## Finding the pressure that gives AlCo (CsCl type) a chosen volume per atom

The goal is the pressure at which AlCo (CsCl type) has a volume per atom of 10.919 Å³, to within 0.030 Å³. Each run uses PET-MAD-S 1.6 in UPET. Runs are possible only at 0, 2.5, 5 and 10 GPa.

The first run, at 0 GPa, gives 11.219 Å³.

Current value: too high. Because pressure lowers the volume per atom, we move to 5 GPa. Result: 10.901 Å³.

The target is 10.919 Å³, and this result lies within the tolerance. We stop here.